Search among lithium vacancies for a target defect formation energy

Which of 10 lithium vacancies has a defect formation energy of 0.573 eV, within 0.100 eV? Candidates are run in turn with PET-OMat-S in UPET.

Table of outward shifts of the neighbours for all candidates, taken from earlier calculations:

| candidate | crystal structure | defect | mean outward shift of neighbours (Å) |
|---|---|---|---|
| NaLiNb2O6 | R3 | Li vacancy, cell of 39 atoms | 0.124 |
| Li2Ga4PtRh | R-3m | Li vacancy, cell of 31 atoms | -0.120 |
| LiMnPd2 | Heusler | Li vacancy, cell of 31 atoms | -0.031 |
| LiF | rock salt | Li vacancy, cell of 31 atoms | 0.106 |
| Li2Zn2AsP | R3m | Li vacancy (10-fold site), +1.2% biaxial strain in the (0001) plane, cell of 23 atoms | -0.052 |
| LiPd2Ge | Heusler | Li vacancy, cell of 31 atoms | -0.047 |
| Li3Sb | Fm-3m | Li vacancy (next to 8 Li), cell of 31 atoms | -0.146 |
| Li12WMoN8 | P-4m2 | Li vacancy (site 1 of 4), cell of 43 atoms | 0.108 |
| Li2S | antifluorite | Li vacancy, cell of 47 atoms | 0.182 |
| Li2AgSn | F-43m | Li vacancy (next to 4 Ag and 4 Li), cell of 31 atoms | -0.127 |

For lithium vacancies, earlier results link a larger outward shift of the neighbours to a mostly higher defect formation energy. The next candidate is chosen on that basis.

1. First candidate: the Li vacancy in NaLiNb2O6. Calculated defect formation energy: 3.880 eV.
2. Too high. Moving to a smaller outward shift of the neighbours, the Li vacancy in Li2Ga4PtRh (-0.120 Å) is calculated and yields 0.586 eV.

This crystal meets the target, and no further candidates need to be checked.